## The pressure at which HfCoSi (half-Heusler) reaches a target volume per atom

We look for the pressure that brings the volume per atom of HfCoSi (half-Heusler) to 15.200 Å³ within 0.050 Å³, using PBEsol in GPAW 26.7.0. Only 0, 3, 6 and 12 GPa are available as settings for the runs.

The first run, at 0 GPa, gives 15.734 Å³. We know that pressure lowers the volume per atom. With the current value too high, this points to 3 GPa, which yields 15.462 Å³.

The linear estimate from the last two runs points to about 5.9 GPa. We run at 6 GPa, the closest available setting, and obtain 15.212 Å³. With this run the target 15.200 Å³ is met within the tolerance. The search is complete after three runs.